**The share of Sc replaced by In at which ScN (zinc blende) reaches a desired mean nearest-neighbour distance**

This search asks which share of Sc replaced by In gives ScN (zinc blende) a mean nearest-neighbour distance of 2.133 Å, to within 0.003 Å. Each step is a PBE calculation in VASP. We can compute the crystal only at 0, 25, 50, 75 and 100 %.

We start at 25 % and obtain 2.125 Å. That is too low, and one run does not show which way to go, so we try 50 %. It gives 2.133 Å. That meets the target of 2.133 Å within the tolerance, so no further runs are needed.